Which of 14 crystals of space group R3 has a band gap of 2.73 eV, within 0.10 eV? We calculate the band gap for one candidate at a time, using PBE in Quantum ESPRESSO. The crystal structures were relaxed with PBEsol before these calculations.

The mean atomic mass of each candidate is already known. It is listed below.

| candidate | mean atomic mass (u) |
|---|---|
| Co3PdSi4 | 49.44 |
| Co3NiSi4 | 43.48 |
| ZrCdAu6S6 | 112.70 |
| Co3PtSi4 | 60.53 |
| LaAl2Ga5O12 | 36.67 |
| Ta3MoSe6 | 111.26 |
| YScAlInO6 | 37.17 |
| MgHgSi2O6 | 37.71 |
| Li4Ta3NbO12 | 42.78 |
| AlIn3O6 | 46.74 |
| ZrHfZn2O6 | 49.65 |
| TaCr3Si4 | 56.16 |
| CoSnBi2O6 | 69.16 |
| ZrCdAu6Se6 | 132.81 |

The choice was guided by earlier results for crystals of space group R3. In that group, those with a higher mean atomic mass mostly have a smaller band gap.

For Ta3MoSe6, the first candidate, we get 0.00 eV.

Since the result is too low, we look for a lower mean atomic mass. TaCr3Si4 has 56.16 u. Its result is 0.00 eV.

That value is too low. We move to a lower mean atomic mass and take LaAl2Ga5O12, whose mean atomic mass is 36.67 u. The result is 2.69 eV.

This result is within the tolerance, so the search is over. This is the crystal we wanted.